Picking a crystal with a set maximum atomic spin moment from crystals of space group P2/m

The aim is to find, among 8 crystals of space group P2/m, a crystal with a maximum atomic spin moment of 2.030 μB within 0.100 μB. Candidates are calculated one after another with PBE in CP2K. All geometries had been relaxed with rev-vdW-DF2 prior to the calculations reported here.

Earlier calculations give the density of states near the Fermi level for every candidate, as shown in the table.

| candidate | DOS within 0.2 eV of the Fermi level (states/eV per atom) |
|---|---|
| NbFeTe2Se2 | 0.760 |
| NbCrTe4 | 0.900 |
| NbFeSe2S2 | 0.628 |
| NbCrSe2S2 | 0.351 |
| CrPtS4 | 0.427 |
| CrPtTe4 | 0.366 |
| HfVTe4 | 0.504 |
| NbCrSe4 | 0.390 |

For crystals of space group P2/m, earlier results suggest that the density of states near the Fermi level and the maximum atomic spin moment tend to move in opposite directions. Candidates with a higher density of states near the Fermi level are therefore expected to have a smaller maximum atomic spin moment.

1. First in line is NbCrSe4, with a calculated value of 2.963 μB.
2. Too high. A higher density of states near the Fermi level should help, so HfVTe4 (0.504 states/eV per atom) comes next and yields 2.010 μB.

This crystal is the one that was looked for, and the search ends here.